Ge3SnS4 (Pmmm): mean nearest-neighbour distance against pressure

For Ge3SnS4 (Pmmm), the mean nearest-neighbour distance depends on the pressure. This search finds the pressure that gives a mean nearest-neighbour distance of 2.6659 Å, within 0.0009 Å. The calculations are done with PBEsol in VASP. Only the settings 0, 0.5, 1 and 1.5 GPa are available for runs.

Run one uses 0.5 GPa. It yields 2.6785 Å. The value so far is too high. Since pressure usually brings the atoms closer together, the next setting is taken from the side this points to. That setting is 1 GPa. It gives 2.6723 Å. A linear estimate from the last two runs puts the target near 1.52 GPa. The closest setting that can be used is 1.5 GPa. It gives 2.6663 Å. The result matches the target of 2.6659 Å within the tolerance. No further runs are needed.

All runs from this workflow are collected in the following table. They appear in the order of execution.

```
pressure (GPa)	mean nearest-neighbour distance (Å)
0.5	2.6785
1	2.6723
1.5	2.6663
```